Objective: find the strain along [001] under uniaxial stress at which the minimum direct gap of ZrHfTiGeO8 (I-4) reaches 3.448 eV within 0.005 eV. Each run is a PBEsol calculation in Quantum ESPRESSO. Runs are available only at the following settings: -1.5, -0.75, 0, +0.75 and +1.5 %.

First run: setting −1.5 %, result 3.401 eV. The first run used a setting at one end of the available range and gave a value below the target. Only settings on one side remain. The next run uses 0 % and gives 3.482 eV. A straight line through the two most recent results crosses the target at approximately −0.63 %. Calculated at −0.75 %: 3.450 eV. This is within the tolerance, and the search ends.